Sc2AlInN4 (P2/m): biaxial strain in the (001) plane needed for a given minimum direct gap

The biaxial strain in the (001) plane is sought at which the minimum direct gap of Sc2AlInN4 (P2/m) comes to 1.46 eV, to within 0.01 eV. Runs use PBE with Quantum ESPRESSO. Structures used here come from an earlier relaxation with LDA. The entries for this crystal cover -1.5, -1, -0.5 and 0 % and no other settings.

At 0 %, the starting point, the result is 1.52 eV. A value above the target at the end of the range leaves only one direction open. The run with -1 % comes next and gives 1.46 eV. The result lies within the tolerance, and the search stops here.